At which strain along [0001] under uniaxial stress does the maximum zone-centre phonon frequency without LO shift of BaTiO3 (R3m) reach 527 cm⁻¹, within 1 cm⁻¹? Calculations with PBE in VASP 6.6.1 answer this. The data set covers -1.5, -1, -0.5 and 0 % and no other settings.

Run 1 is at -1 %. The result is 530 cm⁻¹. The result is above the target. A second run at -1.5 % shows the direction. It gives 523 cm⁻¹. No setting meets the target. -1.5 % and -1 % are neighbours, and the target of 527 cm⁻¹ lies between their results. Neither result is within the tolerance. The closest is -1 %, with 530 cm⁻¹. A straight line between the two results reaches 527 cm⁻¹ at about -1.21 %.